How the strain normal to the plane of La2Cu2SnPb (P-6m2) responds to biaxial strain in the (0001) plane

The aim is to find the biaxial strain in the (0001) plane at which the strain normal to the plane of La2Cu2SnPb (P-6m2) reaches 1.988 %, within 0.200 %. Calculations with PBEsol in GPAW 26.7.0 answer this. Only the settings -1.6, -0.8, +0.8 and +1.6 % were available for the runs.

The starting point is +0.8 %. It gives -0.995 %. The value obtained so far is too low. Since a crystal that is stretched in a plane usually gets thinner across it, the search moves to -1.6 %. This run gives 1.886 %. The result is within the tolerance. No further runs are needed.